Task: find the pressure at which the density of Rb5PI2 (P4/mmm) reaches 3.3 g/cm³, within 0.1 g/cm³. Calculations with PBE+D3(BJ) in Quantum ESPRESSO. Runs are available only at 0, 0.5, 1 and 2 GPa.

Start at 0 GPa. Result: 2.7 g/cm³. 1 GPa was chosen next because pressure raises the density and the value so far is too low. It gives 3.0 g/cm³. Estimate by straight line: 2.00 GPa. Next run at 2 GPa: 3.3 g/cm³. This is within the tolerance around the target of 3.3 g/cm³, so the search ends here after three runs.